# Tuning the effective electron mass of Sr2SnS4 (Ama2) by changing the biaxial strain in the (010) plane

In this example, the question is at which biaxial strain in the (010) plane the effective electron mass of Sr2SnS4 (Ama2) reaches 0.88 mₑ, within 0.01 mₑ. To answer it, we run calculations with mBJ in VASP 6.6.1. The structures used here were relaxed beforehand with a different method, PBEsol. In this tutorial, the only settings we can run are -2.4, -1.2, 0, +1.2 and +2.4 %.

At 0 %, the first run comes out at 0.93 mₑ. Too high so far. One run is not enough to tell the direction, so the next calculation is at +2.4 %, giving 0.84 mₑ. Using a straight line through the two latest results, the estimate is about +1.3 %. The closest setting we can use is +1.2 %, and it yields 0.88 mₑ. That is within the tolerance of the target, so the search is finished.